### Picking one of the films with (010) faces by its surface energy

We look for a surface energy of 0.4 J/m², within 0.1 J/m², among 9 films with (010) faces. The surface energy is calculated with MACE-MPA-0+D3(BJ) in MACE, one candidate at a time. The table below lists the mean nearest-neighbour distance for every candidate, taken from earlier calculations.

```
candidate      crystal structure    film  mean nearest-neighbour distance (Å)
LiInSe2(010)              Pna2_1  12.8 Å                               2.5155
GaIn2P3(010)                Imm2  18.2 Å                               2.4367
Ge2SiN4(010)              P2_1/m   7.6 Å                               1.7411
SnSiO4(010)                 Cmmm   6.4 Å                               1.8659
Zn2NCl(010)               Pna2_1  10.9 Å                               2.0020
ZnCdTe2(010)                  Cm   6.6 Å                               2.6725
Ag2O3(010)                  Fdd2   6.4 Å                               2.0208
CdSbS2Br(010)               C2/m   7.8 Å                               2.5686
Al3As2P(010)                Imm2  11.9 Å                               2.3765
```

To choose, we use what earlier results show for films with (010) faces. Those with a larger mean nearest-neighbour distance mostly have a lower surface energy. We begin with LiInSe2(010) and get 0.6 J/m². The result is too high. We move to a larger mean nearest-neighbour distance and take ZnCdTe2(010) (2.6725 Å). It gives 0.4 J/m². That is close enough to 0.4 J/m². This crystal is the one we wanted.